# Finding the biaxial strain in the (11-20) plane that gives Hf2CN (R-3m) a chosen volume per atom

The volume per atom of Hf2CN (R-3m) is to be brought to 12.53 Å³, within 0.03 Å³, by choosing the biaxial strain in the (11-20) plane. r2SCAN calculations in VASP are used. The possible settings are 0, +1, +2 and +3 %. Values between them were not calculated.

A first calculation at 0 % yields 11.98 Å³. The last result was too low. In general, stretching a crystal usually gives it more volume. This led to +2 % as the next setting, with a result of 12.34 Å³. By a linear estimate, the target lies at about +3.1 %. The run is made at +3 %, the nearest possible setting. It yields 12.53 Å³. This is within the tolerance, and the search ended.